We seek, among 12 crystals of 5 elements, one whose density is 4.3 g/cm³ within 0.1 g/cm³, calculating the density of one candidate at a time with rigid-ion Morse in LAMMPS 22 Jul 2025. Known in advance, the mean atomic mass of every candidate:

| candidate | mean atomic mass (u) |
|---|---|
| MgTiZnSnO6 (R3) | 35 |
| Ba4ZrTiSn2O12 (I4/mmm) | 56 |
| BaSrZrSnO6 (P4/mmm) | 53 |
| Ba2SrZrTi2O9 (P-3m1) | 46 |
| ZrSiGeSnO8 (Pmmm) | 37 |
| Al4Si2GeSnO14 (Cm) | 26 |
| BaSrTiSnO6 (P4mm) | 49 |
| TiZnNi3SiO8 (R3m) | 32 |
| Mg2Zn2GeSn3O12 (R3) | 40 |
| BaSr2TiSn2O9 (P-3m1) | 49 |
| MgZnGeSnO6 (R3) | 38 |
| MgZn3Si2Ge2O12 (P1) | 31 |

For crystals of 5 elements, earlier results indicate that mean atomic mass and density mostly rise together: a higher mean atomic mass usually means a higher density. The next candidate is picked on this basis. Starting with Mg2Zn2GeSn3O12, the density comes out as 6.1 g/cm³. Too high. Next candidate, lower in mean atomic mass: Al4Si2GeSnO14 (26 u), with 4.1 g/cm³. Below the target, so the choice moves to a higher mean atomic mass. MgZn3Si2Ge2O12 (31 u) gives 4.3 g/cm³. This crystal is the one sought, and the search ends.